This entry searches 14 crystals of space group R3m that contain nitrogen for a formation energy of -0.30 eV/atom within 0.05 eV/atom, calculating one candidate at a time by MACE-MPA-0 in MACE.

The following table collects the volumes per atom of the candidates, taken from earlier calculations.

```
candidate   volume per atom (Å³)
In5As2P2N                  25.44
Ti2NbVN4                    9.65
Ga5P4N                     19.01
Al4Sb2PN                   21.82
GaInSbN                    22.22
InAlN2                     13.08
ScAlGa2N4                   9.83
MgSnN2                     14.62
TiWCN                       9.96
CdSnN2                     16.27
BaHfN2                     20.21
NbMoCN                     10.73
HfVCN                      10.54
Sc2AlIn2N5                 11.48
```

The choice is guided by a trend seen earlier for crystals of space group R3m that contain nitrogen. Where the volume per atom is larger, the formation energy is mostly higher as well.

Beginning with Al4Sb2PN, I get -0.24 eV/atom. Since the result lies above the target, I choose a candidate with a smaller volume per atom. It is Ga5P4N (19.01 Å³), and the result is -0.32 eV/atom. The search is complete after two runs, since this is the crystal sought.